Which biaxial strain in the (0001) plane gives Ge3Sn2 (R-3m) a mean nearest-neighbour distance of 2.6049 Å within 0.0020 Å? Calculations with PBE in CP2K answer this. Runs are restricted to -1.6, -0.8, 0, +0.8 and +1.6 %, with no intermediate settings possible.

The first run, at 0 %, gives 2.6140 Å. The search moves to -0.8 %, because the value is too high and stretching a crystal usually moves its atoms apart. The result there is 2.6052 Å. That matches the target of 2.6049 Å within the tolerance, and the search stops here.